### Screening crystals of space group Cm by effective hole mass

The question is which of 12 crystals of space group Cm comes within 0.030 mₑ of an effective hole mass of 0.275 mₑ. Calculations with LDA in CP2K check one candidate at a time. These calculations use structures relaxed earlier with r2SCAN+D3(BJ).

Earlier calculations supply the minimum direct gaps listed here for all candidates.

| candidate | minimum direct gap (eV) |
|---|---|
| Mo4SeS7 | 1.432 |
| MoSeS | 1.379 |
| Ga4Se3S | 0.857 |
| BiSbTe2Se | 0.400 |
| GaB4As2N3 | 1.388 |
| Mo4TeSe4S3 | 1.083 |
| AlB4As2N3 | 1.361 |
| Ga2InTeSe2 | 0.308 |
| Mo2TeS3 | 1.303 |
| Ga5InSe6 | 0.547 |
| Mo5Te2Se8 | 1.333 |
| Ga3In3Te4Se2 | 0.455 |

For crystals of space group Cm, earlier results link a larger minimum direct gap to a larger effective hole mass in most cases. The search uses this to pick candidates.

The first candidate is Mo5Te2Se8, with an effective hole mass of 0.993 mₑ. The value is too high. Next comes BiSbTe2Se, with a smaller minimum direct gap of 0.400 eV, and it gives 0.276 mₑ. The value falls within the tolerance, which makes this the crystal the search looks for.